To find the pressure giving ZnCd2SeS2 (P3m1) a lattice parameter a of 3.987 Å (tolerance 0.006 Å), a series of r2SCAN calculations was carried out in VASP. Calculations are available only at 0, 1.5, 3, 4.5 and 6 GPa.

The first run, at 0 GPa, gives 4.084 Å. At this stage the result is too high. It is known that pressure usually shortens the lattice parameters, so the search moved to 1.5 GPa, which gave 4.048 Å. On a linear estimate from the two latest runs, the target lies near 4.0 GPa. The nearest setting is 4.5 GPa, giving 3.985 Å. That is close enough to the target of 3.987 Å, and the search stops after three runs.